**Search among crystals of space group C2/m that contain oxygen for a given density**

With optB88-vdW in SIESTA 5.4.2, 13 crystals of space group C2/m that contain oxygen are calculated one at a time until a density within 0.100 g/cm³ of 4.579 g/cm³ is found. The candidates with their known mean atomic mass are as follows.

```
candidate  mean atomic mass (u)
ZrTi3O8                   30.23
Ta2CdO6                   63.37
Sr2HfPbO6                 65.69
HfO2                      70.16
TiSiSn2O8                 36.78
MgGeO3                    28.99
LiCuO2                    25.62
HfTa3O8                   70.78
V2CdO6                    34.48
Zr2TiSiO8                 32.20
Sr2HfSnO6                 56.84
In2Si2O7                  36.16
CdSnO3                    55.82
```

The choice is guided by earlier results for crystals of space group C2/m that contain oxygen: in most of them, a higher mean atomic mass is accompanied by a higher density. First to be calculated is V2CdO6, with 4.768 g/cm³. Too high. Moving to a lower mean atomic mass, the search takes Zr2TiSiO8, whose mean atomic mass is 32.20 u, and obtains 4.784 g/cm³. The result for Zr2TiSiO8 moved away from the target, contrary to the working rule, so the mean atomic mass is not all that counts. The search continues. Since the value lies above the target, ZrTi3O8 is chosen for its lower mean atomic mass of 30.23 u. Its result is 4.480 g/cm³. This crystal meets the target of 4.579 g/cm³, which concludes the search after three runs.